# Which biaxial strain in the (001) plane gives Ta2O5 (C2/m) the volume per atom we want?

For Ta2O5 (C2/m), which biaxial strain in the (001) plane gives a volume per atom of 13.020 Å³, within 0.008 Å³? I find out by running LDA calculations in VASP. Runs are available at -1.5, -1, -0.5 and 0 % and at no other setting.

I begin with 0 %, which yields 13.188 Å³. The current result is too high. I use the fact that stretching a crystal usually gives it more volume to choose the side, and run -0.5 %. The result is 13.133 Å³.

The linear estimate from the last two runs is about -1.53 %. I use -1.5 %, the nearest available setting, which gives 13.019 Å³. The result lies within the tolerance, so I am done after three runs.